Runs with r2SCAN in VASP 6.6.1 are used to find the strain along [0001] under uniaxial stress at which Zn3Cd2Se2S3 (R3m) reaches a minimum direct gap of 1.632 eV. A deviation of up to 0.010 eV is accepted. The crystal structures were relaxed beforehand with PBEsol. We can run at 0, +0.8, +1.6 and +2.4 %. No other settings are possible.

The search begins with a run at 0 %, which gives 1.746 eV. The first run at an extreme setting gave a value that was too high. This leaves settings on one side only. We therefore try +1.6 %. The result is 1.656 eV. A linear estimate from the last two runs points to about +2.03 %. We run at +2.4 %, the closest setting available. The result is 1.604 eV. The target of 1.632 eV lies between the results for +1.6 % and +2.4 %. Neither result is within the tolerance. The closer one is +1.6 %, with 1.656 eV. A straight line between the two results reaches the target at about +1.97 %.

The table gives each run in the sequence in which it was done.

```
strain (%)  minimum direct gap (eV)
0                             1.746
1.6                           1.656
2.4                           1.604
```